## Required biaxial strain in the (0001) plane for a given density of HfMoCN (P3m1)

The question is at which biaxial strain in the (0001) plane the density of HfMoCN (P3m1) reaches 11.49 g/cm³, within 0.04 g/cm³. I answer it with PBEsol calculations in VASP 6.6.1. Runs are available only at -3, -2, -1 and 0 %.

At 0 % the result is 11.40 g/cm³.
Status: the value is too low. From physics, stretching a crystal usually lowers its density. I therefore ran −2 % next, which returned 11.79 g/cm³.
The target lies between the results at −2 % and 0 %, so I ran −1 % next. It gives 11.60 g/cm³.
I have to report that none of the settings fits. −1 % and 0 % are neighbours and bracket 11.49 g/cm³, but both are outside tolerance. Of the two, 0 % is closer at 11.40 g/cm³. A linear estimate between them gives about −0.5 %.